### Selection of a candidate from crystals that contain iron on the basis of net spin moment per atom

This section describes a search among 9 crystals that contain iron for a net spin moment per atom of 0.386 μB (tolerance 0.050 μB). Candidates were calculated sequentially with PBEsol in the unnamed code. For reference, the values of density of states near the Fermi level obtained in earlier calculations are summarised below for all candidates.

```json
[
  {"candidate": "MnFeNi5Pt (Pmmm)", "DOS within 0.2 eV of the Fermi level (states/eV per atom)": 0.723},
  {"candidate": "TaFePb2O6 (P4/mmm)", "DOS within 0.2 eV of the Fermi level (states/eV per atom)": 0.307},
  {"candidate": "Sr2TiFeO6 (P4/mmm)", "DOS within 0.2 eV of the Fermi level (states/eV per atom)": 0.181},
  {"candidate": "MnFeNi5Pd (Immm)", "DOS within 0.2 eV of the Fermi level (states/eV per atom)": 0.760},
  {"candidate": "Fe2NiSn (F-43m)", "DOS within 0.2 eV of the Fermi level (states/eV per atom)": 0.823},
  {"candidate": "FeCu (R-3m)", "DOS within 0.2 eV of the Fermi level (states/eV per atom)": 0.881},
  {"candidate": "Fe4CoNi2Pd (Amm2)", "DOS within 0.2 eV of the Fermi level (states/eV per atom)": 0.961},
  {"candidate": "Fe3Co (P4/mmm)", "DOS within 0.2 eV of the Fermi level (states/eV per atom)": 0.668},
  {"candidate": "LaYFe2O6 (P-3m1)", "DOS within 0.2 eV of the Fermi level (states/eV per atom)": 0.485}
]
```

Earlier results for crystals that contain iron show that those with a higher density of states near the Fermi level mostly have a larger net spin moment per atom, and this trend was used to guide the choice of candidates.

The first calculation, for Fe4CoNi2Pd, yields a net spin moment per atom of 1.700 μB. Being above the target, this result points to a lower density of states near the Fermi level. TaFePb2O6, with 0.307 states/eV per atom, was therefore calculated next and gives 0.362 μB. Its value matches the target of 0.386 μB within the tolerance, so this is the crystal being looked for.